The task is to determine the biaxial strain in the (110) plane that brings the density of Zr2NbO6 (I4/mmm) to 6.107 g/cm³ within 0.020 g/cm³. All runs use PBE in VASP. Only the settings 0, +1.2, +2.4 and +3.6 % can be run.

Run 1 at 0 %: 6.226 g/cm³. Value so far: too high. Known behaviour: stretching a crystal usually lowers its density. Next setting: +2.4 %, result 6.002 g/cm³. From a straight line through the two latest results, the target falls at roughly +1.3 %. The closest available setting is +1.2 %. It yields 6.114 g/cm³. This satisfies the tolerance, so no further runs are needed. Total: three runs.